### Required pressure for a target minimum direct gap in ScPbPBr2 (P-6m2)

This memo tracks a search on ScPbPBr2 (P-6m2). The pressure is varied until the minimum direct gap is 0.613 eV within 0.020 eV. All runs use rVV10 in the unnamed plane-wave code. The run grid is fixed at 0, 1.5, 3 and 4.5 GPa. Points between these settings cannot be run.

We begin at 0 GPa and get 0.956 eV. Run one was made at an extreme setting and came out too high. That leaves settings on one side only. 1.5 GPa is next, with a result of 0.808 eV. A linear estimate puts the target near 3.5 GPa. The run at 3 GPa, the nearest available, gives 0.697 eV. By a straight line through the last two results, the target lies at about 4.1 GPa. Closest setting: 4.5 GPa. It gives 0.602 eV. That meets the target of 0.613 eV within the tolerance. No further runs are needed.